The question is at which biaxial strain in the (001) plane the volume per atom of KLaCrO3 (Imm2) reaches 14.79 Å³, within 0.03 Å³. I answered it with PBEsol calculations in the unnamed code. The calculations can only be done at 0, +0.8, +1.6 and +2.4 %. Any answer has to come from that set.

I started at +2.4 % and got 14.96 Å³. The current value is too high, and stretching a crystal usually gives it more volume. That makes +1.6 % the sensible next step. It gave 14.78 Å³. Good enough, as it's inside the tolerance, and the search ends there.